## On the strain along [100] under uniaxial stress required for a given band gap of SiO2 (rutile)

The task is to find the strain along [100] under uniaxial stress at which the band gap of SiO2 (rutile) reaches 5.000 eV, within 0.007 eV. This is answered by calculations with PBE in VASP 6.6.1. A run may be performed at each of the settings -0.75, 0, +0.75 and +1.5 %, but at no other setting.

A first run is made at 0 %. It gives 5.013 eV. The value is too high, and with only one run the direction is undetermined. The second run, at -0.75 %, gives 5.051 eV. The result moved away from the target. The next run is therefore made at +1.5 %, on the other side, and gives 4.949 eV. With the target bracketed by the runs at 0 % and +1.5 %, the next setting is +0.75 %, which lies in between. It yields 4.979 eV. No available setting meets the target of 5.000 eV. The neighbouring settings 0 % and +0.75 % bracket it, yet both results fall outside the tolerance. The nearest is 0 %, at 5.013 eV, and linear interpolation between the two places the target at about +0.29 %.